Which of 14 crystals that contain arsenic has a formation energy of -1.52 eV/atom, within 0.07 eV/atom? To answer this, we run PBE+U calculations in VASP, one candidate at a time.

From earlier calculations, I already know the volume per atom of every candidate:

| candidate | structure | volume per atom (Å³) |
|---|---|---|
| Rb2Co2As2O7 | Imm2 | 19.6 |
| NbNi2AsO7 | Cm | 13.0 |
| Li2FeAs2O7 | P-1 | 13.2 |
| SrEu2Ni6As6 | Immm | 17.7 |
| Cr2CoAs2O10 | P2_1/c | 12.4 |
| Ca2CoAsO6 | C2/m | 11.0 |
| Ti2MnAs2O10 | P2_1/c | 13.4 |
| MnAsO4F | Pnma | 13.1 |
| VCo3AsO8 | C2/m | 11.3 |
| GdFe4As12 | Im-3 | 17.1 |
| Eu3Pd20As6 | Fm-3m | 17.5 |
| MnFe2As2O10 | Fddd | 12.0 |
| V2CuAs2O10 | P2_1/c | 12.7 |
| MnHg2As2O9 | I4cm | 16.3 |

For crystals that contain arsenic, earlier results link a larger volume per atom to a higher formation energy in most cases, and this guides the choice. Our first calculation treats GdFe4As12 and gives a formation energy of -0.36 eV/atom. This is above the target, so we pick a crystal with a smaller volume per atom next: MnFe2As2O10, with a volume per atom of 12.0 Å³. It gives -1.52 eV/atom. The result falls within the tolerance, so this is the crystal the search is after.